# Candidates for a given mean nearest-neighbour distance from crystals of space group F-43m

We look for a crystal among 12 crystals of space group F-43m whose mean nearest-neighbour distance is 2.505 Å, to within 0.040 Å. Each candidate is calculated in turn, using AM05 in SIESTA.

For every candidate, the mean atomic mass is known in advance. It is listed below.

\begin{tabular}{lr}
\hline
candidate & mean atomic mass (u) \\
\hline
TiSiO4 & 23.32 \\
Li2HgBi & 105.86 \\
HfCo4Mo & 85.03 \\
MgHfTiPbO6 & 55.39 \\
Al5AgS8 & 35.66 \\
TaVRuW & 129.20 \\
HfSiO4 & 45.10 \\
ReTeS & 115.29 \\
TiCo4Mo & 63.26 \\
ZnAl4CdO8 & 29.55 \\
TiAgPtRu & 112.97 \\
Li2CuGe & 37.51 \\
\hline
\end{tabular}

Earlier results for crystals of space group F-43m show that those with a higher mean atomic mass mostly have a larger mean nearest-neighbour distance. This trend guides the choice of candidates.

First, ZnAl4CdO8 is calculated. The result is 1.947 Å.

The result falls short of the target. So we choose TiCo4Mo, whose mean atomic mass is higher at 63.26 u. Its result is 2.434 Å.

The value is below the target. The next candidate needs a higher mean atomic mass. HfCo4Mo has 85.03 u and gives 2.480 Å.

The tolerance is met by this crystal. The search took three runs in total.